## Finding a crystal with a wanted surface energy among films with (11-20) faces

Here we look for a crystal with a surface energy of 0.6 J/m², within 0.1 J/m², among 13 films with (11-20) faces. One candidate at a time is calculated with PBEsol using GPAW 26.7.0. Earlier calculations give the mean nearest-neighbour distance of each candidate, listed in the table below.

| candidate | crystal structure | film | mean nearest-neighbour distance (Å) |
|---|---|---|---|
| BaNa2S2(11-20) | P-3m1 | 13.6 Å | 2.821 |
| LiNbS2(11-20) | P6_3/mmc | 6.7 Å | 2.415 |
| MgGeN2(11-20) | P3m1 | 4.8 Å | 1.860 |
| Al2GaCu2(11-20) | P3m1 | 4.1 Å | 2.486 |
| GaIn2SbAs2(11-20) | P3m1 | 8.6 Å | 2.575 |
| Ga2Te3(11-20) | R-3m | 4.1 Å | 2.618 |
| VGe2B(11-20) | P3m1 | 3.6 Å | 2.185 |
| Be2GaCo4Ge(11-20) | R-3m | 5.8 Å | 2.306 |
| CdPbTe2(11-20) | R-3m | 6.6 Å | 2.905 |
| AlCoRh(11-20) | P3m1 | 5.4 Å | 2.422 |
| Tl(11-20) | hcp | 5.2 Å | 3.343 |
| CoCu(11-20) | R-3m | 8.6 Å | 2.389 |
| AlB2(11-20) | P6/mmm | 10.5 Å | 1.914 |

For films with (11-20) faces, earlier results show a common pattern: when the mean nearest-neighbour distance is larger, the surface energy is mostly lower. Let's use that to pick candidates.

To start, we calculate AlCoRh(11-20) and obtain 2.2 J/m².

Because the result is too high, we choose CdPbTe2(11-20), whose mean nearest-neighbour distance of 2.905 Å is larger. Its result is 0.4 J/m².

A straight line through the last two results puts the target at a mean nearest-neighbour distance of about 2.851 Å. Among the crystals left, BaNa2S2(11-20) comes nearest (2.821 Å), and it gives 0.5 J/m².

Here we have found the crystal we wanted, after three runs.